Control of lattice parameter b in MgSiN2 (Pna2_1) by share of N replaced by Se

This memo describes a search for the share of N replaced by Se at which MgSiN2 (Pna2_1) has a lattice parameter b of 6.64 Å, with a tolerance of 0.04 Å. The calculations use PBEsol in the unnamed plane-wave code. Calculations are available only at the following settings: 0, 3.12, 6.25 and 12.5 %.

The first run, at 12.5 %, gives 6.72 Å. The first run used the setting at one end of the available range, and its result was too high. Only settings on one side therefore remain, and the next run uses 3.12 %. It gives 6.51 Å. From a straight line through the previous two points, the target should be reached at roughly 8.9 %. The next run, at 6.25 %, gives 6.53 Å. The neighbouring settings 6.25 % and 12.5 % give results on either side of 6.64 Å, and both miss the tolerance. The best available setting is therefore 12.5 %, with 6.72 Å. On a straight line between the two results, the target corresponds to about 9.9 %.